The search covers 9 crystals of space group Pa-3, looking for an elastic constant C44 of 64.6 GPa within 2.0 GPa. I calculated the elastic constant C44 for one candidate at a time, with PET-OMat-S in UPET.

We already have the formation energy of each candidate from previous calculations. They are:

| candidate | formation energy (eV/atom) |
|---|---|
| PtP2 | -0.701 |
| RuSe2 | -0.409 |
| AlSb | -0.036 |
| GaP | -0.254 |
| MoTe2 | 0.128 |
| NiP2 | -0.396 |
| PdSe2 | -0.268 |
| PdP2 | -0.416 |
| PtAs2 | -0.515 |

A helpful pattern from earlier work on crystals of space group Pa-3 is that those with a higher formation energy mostly have a lower elastic constant C44. We can use that to decide which candidate to try.

For the first run I took PdSe2, and the result is 17.0 GPa. That is too low, so the next candidate should have a lower formation energy: PtP2, with a formation energy of -0.701 eV/atom. It gives 99.1 GPa. The last two results, joined by a straight line, reach the target at a formation energy near -0.519 eV/atom. PtAs2 is the nearest remaining candidate, at -0.515 eV/atom, and comes out at 64.5 GPa. This is close enough to the target of 64.6 GPa, so the search ends here, after three runs.